Among 11 crystals of space group R-3m, one with a minimum direct gap of 0.8 eV, within 0.1 eV, is sought. Candidates are calculated one at a time with HSEsol in VASP. The calculations start from structures already relaxed with PBEsol.

The table gives the mean atomic mass, already known, for every candidate.

```
candidate  mean atomic mass (u)
NaYbTe2                  112.81
Ba2SO                     80.68
Ca2PI                     59.51
KLaTe2                   108.30
Ba2AgClO2                 75.00
Si2Ge3                    54.81
Pb2TeS                   143.51
AlCuO2                    30.63
LiCoO2                    24.47
NaCoO2                    28.48
B4C3                      11.32
```

Within crystals of space group R-3m, mean atomic mass and minimum direct gap mostly move in opposite directions in earlier results, with a higher mean atomic mass giving a smaller minimum direct gap. This guides which candidate comes next.

The search starts with KLaTe2, which gives 2.8 eV.

That lies above the target. Choosing a higher mean atomic mass leads to Pb2TeS, at 143.51 u, which gives 0.8 eV.

This crystal meets the target within the tolerance, which ends the search.